**Band gap of Cd3TeSeS (P3m1) versus biaxial strain in the (0001) plane: search for a target value**

For Cd3TeSeS (P3m1), the biaxial strain in the (0001) plane giving a band gap of 0.547 eV (within 0.009 eV) is determined by r2SCAN calculations in VASP. The available settings are limited to -1.5, 0, +1.5 and +3 %.

A first run at 0 % gives 0.438 eV. This lies below the target. To find the direction, a second run is made at -1.5 %, which gives 0.363 eV. A straight line through the last two runs reaches the target at about +2.2 %. The nearest available setting, +1.5 %, gives 0.497 eV. By linear estimate from the last two runs, the target lies at about +2.6 %. The run at +3 %, the nearest setting available, gives 0.547 eV. This is within tolerance of the target, 0.547 eV, and the search ends after four runs.